A band gap of 6.748 eV, within 0.200 eV, is sought among 13 crystals of space group R-3. The band gap of each candidate is obtained separately from an HSE06 calculation in VASP. The crystal structures used here had been relaxed beforehand with r2SCAN.

The candidates are listed below together with their known mean atomic mass.

| candidate | mean atomic mass (u) |
|---|---|
| LiSbO3 | 35.34 |
| Li2MoGeSe6 | 65.63 |
| NaBiO3 | 55.99 |
| TiZnF6 | 28.40 |
| La2O3 | 65.16 |
| Sc2AlRuO6 | 31.40 |
| MgHfO3 | 50.16 |
| MgTiSe3 | 61.82 |
| Al3GaO6 | 24.67 |
| WSe3O12 | 38.30 |
| NaSbO3 | 38.55 |
| AgPO3 | 37.37 |
| La2NiHgO6 | 63.31 |

Earlier results for crystals of space group R-3 point to a tendency for the band gap to be smaller when the mean atomic mass is higher, and the search makes use of this. The search opens with MgTiSe3, for which the result is 1.101 eV. To bring the result up, a crystal with a lower mean atomic mass is needed, and TiZnF6, with a mean atomic mass of 28.40 u, gives 6.388 eV. By a linear estimate from the last two results, the target corresponds to a mean atomic mass near 26.12 u. The closest remaining candidate is Al3GaO6 (24.67 u), which yields 6.803 eV. The value is close enough to the target of 6.748 eV, so the search ends with this crystal.